### Selecting among crystals of three elements by elastic constant C11

The task is to find, among 11 crystals of three elements, a crystal with an elastic constant C11 of 426.3 GPa. The tolerance is 10.0 GPa. The calculations use r2SCAN in VASP 6.6.1, one candidate at a time.

For each candidate, earlier calculations provide the mean nearest-neighbour distance. The table collects these values.

```
candidate  structure  mean nearest-neighbour distance (Å)
BaAuBi      P6_3/mmc                               3.1293
GaInSb2          R3m                               2.7058
AlGa2Sb3        P3m1                               2.6602
Mg3Hg2Te5      I-4m2                               2.8103
Al4GaCo5      P4/mmm                               2.4461
ZrSiSe4     I4_1/amd                               2.3530
Sc3InN4       P4/mmm                               2.2447
Al3GaSb4       P-43m                               2.6699
Sc3InB         Pm-3m                               2.5379
CaAs2O6        P-31m                               1.8976
InTlSe2       I4/mcm                               2.8308
```

We use a rule from earlier results for crystals of three elements. In these crystals, the elastic constant C11 mostly falls as the mean nearest-neighbour distance rises. So a larger mean nearest-neighbour distance points to a lower elastic constant C11. We start with Al4GaCo5. The calculation gives 332.8 GPa. Since the result is too low, the next candidate has a smaller mean nearest-neighbour distance. It is Sc3InN4, whose mean nearest-neighbour distance is 2.2447 Å. The calculation gives 419.5 GPa. This value is close enough to 426.3 GPa. The search is complete after two runs.